Among 12 films that contain oxygen, the aim is one with an ionisation energy of 8.6 eV, within 0.2 eV. Candidates are calculated one after another with HISS+SOC in the unnamed plane-wave code. The structures used here were relaxed beforehand with HSE06. Previous calculations provide the band gap for all candidates, as follows:

```
candidate      crystal structure    film  band gap (eV)
CaSnO3(10-11)                R-3   9.1 Å          4.656
HfO2(010)                   Pnma   8.2 Å          6.286
ScZrTaO6(100)             P4_2nm   7.2 Å          5.855
Ca2PtO4(100)                Pbam  14.3 Å          2.151
CdSnO3(11-20)                R3c  11.1 Å          3.120
Bi2SeO6(110)                Ccce   8.0 Å          4.225
TaGaO4(010)                 P2/c  11.2 Å          5.716
BiVO4(100)              I4_1/amd   3.7 Å          4.813
NbGaO4(001)                 P2/c  12.4 Å          5.081
Ba4P2O(110)                 Cmce   6.5 Å          1.391
InBiO3(11-20)                R3c  11.7 Å          3.976
Ba3Lu2O6(101)             I4/mmm   4.2 Å          4.140
```

Earlier results for films that contain oxygen point to a rule that holds for most of them: a larger band gap goes with a higher ionisation energy. The candidates were picked on that basis.

For Ba4P2O(110), the first candidate, the result is 2.8 eV. Too low. I moved to a larger band gap with TaGaO4(010) (5.716 eV), which gives 9.4 eV. A straight line through the last two results puts the target at a band gap of about 5.192 eV. Of those left, NbGaO4(001) comes nearest (5.081 eV), and it gives 8.6 eV. This is the crystal in question. The search is finished after three runs.